### Finding the biaxial strain in the (0001) plane at which Ca2N (R-3m) reaches a target basal-plane Drude plasma energy

For Ca2N (R-3m), the biaxial strain in the (0001) plane is sought at which the basal-plane Drude plasma energy comes to 3.19 eV, with a tolerance of 0.01 eV. Each run is a PBEsol calculation in the unnamed plane-wave code. Calculations are available only at -1.5, -0.75, 0, +0.75 and +1.5 %.

Beginning at -1.5 %, the calculation returns 3.29 eV. A value that is too high at the extreme setting of the range leaves only one direction open. The search continued with 0 % and obtained 3.23 eV. A straight line through the previous two results crosses the target at about +1.00 %. Taking the nearest available setting, +0.75 %, yields 3.20 eV. With this result inside the tolerance, the search is complete.